Our candidates are 8 films that contain aluminium. The goal is an ionisation energy of 5.53 eV, within 0.08 eV. Each calculation uses PBE in ABINIT and covers one crystal. We did not relax the structures with the same method. That step was done with PBEsol.

Here is the band gap of each candidate, as found in earlier calculations.

```
candidate       crystal structure                    film  band gap (eV)
AlH3(010)                    Pnnm                  11.0 Å            2.9
AlP(110)              zinc blende                   5.8 Å            0.4
Al2O3(0001)                  R-3c                   8.7 Å            4.9
Al3InO6(0001)                   –  9 Å, In at the surface            2.1
Al2Si2O7(001)                C2/c                   8.8 Å            4.8
AlN(110)              zinc blende                  18.6 Å            2.8
Sc5AlN6(10-10)               P31m                   5.4 Å            0.9
AlGa2P3(11-20)               P3m1                   7.7 Å            1.3
```

Earlier results for films that contain aluminium link the two properties: a larger band gap mostly comes with a higher ionisation energy. This holds for films that contain aluminium, and we use it to guide the choice. Our first calculation is for Sc5AlN6(10-10). It gives 3.02 eV. Too low. The next candidate should have a larger band gap. We choose Al2Si2O7(001), whose band gap is 4.8 eV, and get 6.91 eV. A straight line through the last two results puts the target at a band gap of about 3.4 eV. Of the crystals left, AlH3(010) comes nearest, at 2.9 eV. It gives 6.27 eV. This is too high, so we go to a crystal with a smaller band gap. That is AlGa2P3(11-20), with 1.3 eV. Its result is 5.50 eV. This is the crystal we were looking for.